## Search for the biaxial strain in the (0001) plane that gives RbPb2PBr2 (P-6m2) a target density

The question is at which biaxial strain in the (0001) plane the density of RbPb2PBr2 (P-6m2) reaches 5.847 g/cm³, within 0.020 g/cm³. Calculations with r2SCAN in VASP answer it. Runs are possible only at the following settings: -2, -1, 0, +1 and +2 %.

A first run at −2 % gives 6.016 g/cm³. The current value is too high. It is known that stretching a crystal usually lowers its density. The next setting is chosen on that basis. The run uses −1 %. It gives 5.934 g/cm³. A straight line through the last two runs reaches the target at about +0.1 %. The nearest available setting is 0 %. It gives 5.855 g/cm³. This value is within the tolerance around the target of 5.847 g/cm³. The search is complete after three runs.